The task is to find which of 12 crystals that contain boron reaches a formation energy of -0.58 eV/atom ±0.03 eV/atom. Candidates are run one by one with PBE in VASP. Here are the candidates with their volume per atom, taken from earlier calculations:

| candidate | structure | volume per atom (Å³) |
|---|---|---|
| V2Cr2BP2 | P-62m | 11.7 |
| LaDyNi8B2 | P6/mmm | 12.7 |
| Mn4MoBP | Cmc2_1 | 11.1 |
| AlB4SbAs4 | Cm | 16.6 |
| B6AsP2N3 | P31m | 9.2 |
| HoMnB4 | Pbam | 9.5 |
| Ta4VFe5B5 | Pmmn | 10.8 |
| ScZn3B | Pm-3m | 15.1 |
| Hf2Ni21B6 | Fm-3m | 10.2 |
| AlBSbAs | Pm | 21.3 |
| Er9V4B | Cmcm | 23.6 |
| BaB2C6 | Amm2 | 13.6 |

Earlier results for crystals that contain boron show that a larger volume per atom mostly goes with a higher formation energy, which guides the choice here.

I started with V2Cr2BP2. Its formation energy comes out as -0.52 eV/atom.

Above the target. A smaller volume per atom is tried with Ta4VFe5B5 (10.8 Å³), which gives -0.58 eV/atom.

That is the one, so no further candidates need to be checked.